**Hf2TiNbO8 (P-42m): volume per atom against strain along [001] under uniaxial stress**

Which strain along [001] under uniaxial stress gives Hf2TiNbO8 (P-42m) a volume per atom of 10.86 Å³, within 0.01 Å³? This is found by calculation, with PBE in VASP 6.6.1. The choice is restricted to -1.6, -0.8, 0, +0.8 and +1.6 %.

Starting at +1.6 %, the value comes out at 10.90 Å³. +0.8 % is tried next because the value so far is too high and stretching a crystal usually gives it more volume. The result is 10.86 Å³. This is close enough: 10.86 Å³ at +0.8 %. Two runs were needed.